The question was at which biaxial strain in the (100) plane the band gap of W2MoO9 (Cmmm) would be 0.319 eV, with a tolerance of 0.004 eV. It was answered by runs with PBEsol in Quantum ESPRESSO. Only the settings -3, -1.5, 0, +1.5 and +3 % were open to calculation.

Starting at 0 %, the calculation returned 0.265 eV. With the result too low and no direction yet known, the next run was placed at +1.5 %. It gave 0.222 eV. A straight line through the last two runs reached the target at about -1.9 %. The nearest available setting, -1.5 %, gave 0.307 eV. The direction was right but the step too short, and a run further on, at -3 %, followed, giving 0.318 eV. This lay within the tolerance, and no further settings were tried.